### A search over the share of C replaced by Ge for a target lattice parameter a in C (diamond)

The question here is at which share of C replaced by Ge the lattice parameter a of C (diamond) reaches 5.4459 Å, within 0.1000 Å. Calculations with PBE in VASP answer it. Since the calculations can only be done at 0, 12.5, 50, 87.5 and 100 %, the question really comes down to which of these settings gets closest.

I started at 0 %, which gives 3.5734 Å.
Starting at an extreme setting has a useful consequence here: the value was too low, so every remaining candidate lies on the same side. The next run used 12.5 % and returned 3.8652 Å.
A straight line through the last two runs reaches the target at about 80 %. The nearest setting available is 87.5 %, which gives 5.4795 Å.
That is close enough to 5.4459 Å, so no further runs were needed.